At which share of Cr replaced by Mo does the lattice parameter b of CrB4 (Immm) reach 4.723 Å, within 0.020 Å? Calculations with SevenNet-0 in SevenNet 0.13.0 answer this. Only the values 0, 33.3, 66.7 and 100 % can be sampled in the calculations.

A first run at 33.3 % yields 4.840 Å. The result is above the target. A single run cannot show the direction, so the next run is at 0 %. It gives 4.727 Å. This meets the target of 4.723 Å within the tolerance. The search ends.